This entry seeks the biaxial strain in the (001) plane at which Si2GeSn (P-4m2) has a minimum optical phonon frequency of 66.5 cm⁻¹. A deviation of 0.3 cm⁻¹ is accepted. The runs use PBEsol in VASP. Each run must use one of the settings -2, -1, 0, +1 and +2 %.

The search starts at 0 %. The value there is 68.7 cm⁻¹. The value is too high. One run gives no direction. The second run, at +1 %, yields 70.9 cm⁻¹. A straight line through the two latest points reaches the target at roughly -1.0 %. The setting -1 % comes closest. The run there gives 67.0 cm⁻¹. The trend is right but incomplete. The run at -2 %, further along, gives 66.3 cm⁻¹. The tolerance is met. The search is complete after four runs.